At which biaxial strain in the (11-20) plane does the minimum direct gap of Al2AsP (R3m) reach 2.06 eV, within 0.02 eV? This section answers the question with PBEsol calculations in VASP. Keep in mind that the settings are fixed in advance. Only -3.6, -2.4, -1.2 and 0 % can be used.

A first calculation at 0 % yields 2.12 eV.

The first run was made at an extreme setting, and the result was above the target. This leaves settings on one side only. We therefore try -2.4 % next and obtain 1.92 eV.

From the last two runs, a linear estimate gives about -0.7 %. The run at -1.2 %, the nearest setting available, yields 2.06 eV.

Since this is close enough to 2.06 eV, the search is complete.